# Strain along [010] under uniaxial stress needed to reach a target volume per atom for Li2SiO3 (Cmc2_1)

Using SIESTA with AM05, we look for the strain along [010] under uniaxial stress at which the volume per atom of Li2SiO3 (Cmc2_1) comes to 10.179 Å³, to within 0.010 Å³. Sampling is restricted to 0, +1.2, +2.4 and +3.6 %, with nothing in between.

A first calculation at 0 % returns 10.024 Å³.

It is known that stretching a crystal usually gives it more volume. With the current value too low, that points to +1.2 %, and the run there gives 10.087 Å³.

Drawing a straight line through the last two points puts the target near +3.0 %, so +2.4 % comes next and gives 10.151 Å³.

That step went the right way but not far enough, so +3.6 % is next. It gives 10.211 Å³.

Outcome: no setting qualifies. The target, 10.179 Å³, sits between the results for the adjacent settings +2.4 % and +3.6 %, and both miss the tolerance. Best is +2.4 %, at 10.151 Å³. A linear estimate places the target near +3.0 %.

All runs described above are listed below in the order in which they were made.

| strain (%) | volume per atom (Å³) |
|---|---|
| 0 | 10.024 |
| 1.2 | 10.087 |
| 2.4 | 10.151 |
| 3.6 | 10.211 |